Sought: a crystal among 9 single layers with an electron affinity of 6.23 eV, to within 0.06 eV. Calculations use PBEsol in SIESTA, one candidate after another. The calculations start from structures already relaxed with PBE+D3(BJ).

From earlier calculations, the band gap of every candidate is already known.

```
candidate  band gap (eV)
WMoSe4              1.59
HfSnS4              0.19
WMo2S6              1.73
ZrSe2               0.37
PtS2                1.79
HfSn2Se6            0.31
MoS2                1.80
NbSe2Br2            1.04
ZrHfS4              1.00
```

Earlier results for single layers link band gap and electron affinity: where the band gap is larger, the electron affinity is mostly smaller. This rule guides the search. ZrSe2 comes first. Its electron affinity is 5.21 eV. The value falls short, so the next candidate has a smaller band gap: HfSnS4 (0.19 eV), giving 6.20 eV. Its result matches the target of 6.23 eV within the tolerance, and the search stops after two runs.